### Setting the strain along [0001] under uniaxial stress for a given transverse strain of NaLiTa2O6 (R3)

This page records a search for the strain along [0001] under uniaxial stress that gives NaLiTa2O6 (R3) a transverse strain of 0.40 %, within 0.04 %. All runs were made with PBE in VASP 6.6.1. Only the settings -1.5, -0.75, +0.75 and +1.5 % can be used for the runs.

The search is started at −0.75 %, where 0.19 % results. Because a crystal that is stretched in one direction usually shrinks across it, a value that is too low indicates on which side the next setting should lie. The setting −1.5 % was taken and yielded 0.39 %. The result lies close enough to the target, and no further runs are needed. In total, two runs were made.